At what volume per atom does the pressure of Yb (bcc) come to 4 GPa, within a tolerance of 1 GPa? Calculations with LDA in the unnamed code are used to find out. For this question the available runs cover 25.754, 28.096, 29.267, 30.437 and 31.608 Å³ only.

The search begins at 28.096 Å³, where the result is 1 GPa.

The value so far is too low, and since a smaller volume means a higher pressure, the next setting to try is 25.754 Å³, which gives 4 GPa. This result lies within the tolerance, and the search ends.